A screen of crystals with the rock-salt structure for a chosen mean nearest-neighbour distance

The aim is to find, among 10 crystals with the rock-salt structure, a crystal with a mean nearest-neighbour distance of 3.1601 Å, accepted within 0.0400 Å. Each candidate is calculated separately with MS2, using GPAW.

The mean atomic mass of each candidate is already known and is listed below.

```
candidate  mean atomic mass (u)
ScN                       29.48
GeS                       52.34
LiCl                      21.20
MgS                       28.18
LaN                       76.46
YN                        51.46
SrSe                      83.30
LaSb                     130.34
MgO                       20.15
NbN                       53.46
```

Previous results for crystals with the rock-salt structure point to a common trend, in which candidates with a higher mean atomic mass mostly have a larger mean nearest-neighbour distance. This trend is used to pick the next candidate. For the first candidate, NbN, the calculation gives 2.1952 Å. To bring the value up, the next candidate should have a higher mean atomic mass. The choice is SrSe, at 83.30 u, which gives 3.1326 Å. That meets the target of 3.1601 Å within the tolerance, and the search stops after two runs.